**Identification of a crystal with a target band gap among crystals that contain strontium**

Which of the 13 crystals that contain strontium has a band gap of 3.099 eV? A result within 0.200 eV is accepted, and the band gap is obtained for each candidate separately from HSE06+D3(BJ)-ATM calculations in the unnamed code. Before the values were computed, the structures were relaxed with PBEsol.

The mean atomic mass of each candidate is already known and is listed below.

<table>
<tr><th>candidate</th><th>mean atomic mass (u)</th></tr>
<tr><td>SrHfO3 (P4/mbm)</td><td>62.8</td></tr>
<tr><td>BaSrHf2O6 (Cmmm)</td><td>67.8</td></tr>
<tr><td>BaSrHf2O6 (Pmc2_1)</td><td>67.8</td></tr>
<tr><td>SrCaRu2O6 (I-42m)</td><td>42.6</td></tr>
<tr><td>Sr2TiSnO6 (P4/mmm)</td><td>43.8</td></tr>
<tr><td>SrHfAl2O6 (P4/mmm)</td><td>41.6</td></tr>
<tr><td>SrTiO3 (I4/mcm)</td><td>36.7</td></tr>
<tr><td>SrTiAl2O6 (P4/mmm)</td><td>28.5</td></tr>
<tr><td>SrRuO3 (cubic perovskite)</td><td>47.3</td></tr>
<tr><td>SrRuO3 (I4/mcm)</td><td>47.3</td></tr>
<tr><td>SrZrAl2O6 (P4/mmm)</td><td>32.9</td></tr>
<tr><td>SrCl2 (fluorite)</td><td>52.8</td></tr>
<tr><td>Sr2TiSnO6 (Pmm2)</td><td>43.8</td></tr>
</table>

Among crystals that contain strontium, a higher mean atomic mass has mostly been found to go with a larger band gap. The choice of candidates is guided accordingly.

A first calculation is made for BaSrHf2O6 (Cmmm), giving 5.244 eV. The value lies above the target. A candidate with a lower mean atomic mass is therefore needed, and SrCl2, with 52.8 u, is calculated, giving 6.746 eV. The result for SrCl2 has moved away from the target, contrary to the rule of thumb, so the mean atomic mass is evidently not all that matters. The search is nevertheless continued. A value above the target calls for a crystal with a lower mean atomic mass. The choice falls on SrZrAl2O6 (32.9 u), which yields 3.091 eV. This crystal is therefore the one sought, and the search is ended.